Tuning the density of InAuSn (Amm2) through the strain along [001] under uniaxial stress

The aim is to find the strain along [001] under uniaxial stress that brings the density of InAuSn (Amm2) to 9.944 g/cm³ within 0.004 g/cm³. We calculate this with PBEsol in GPAW. We compute this quantity only at -2, -1, 0, +1 and +2 %.

At 0 %, the calculation yields 9.969 g/cm³. The value so far is too high. Since stretching a crystal usually lowers its density, the next run uses +1 %, which gives 9.944 g/cm³. With this value inside the tolerance around the target of 9.944 g/cm³, the search concludes.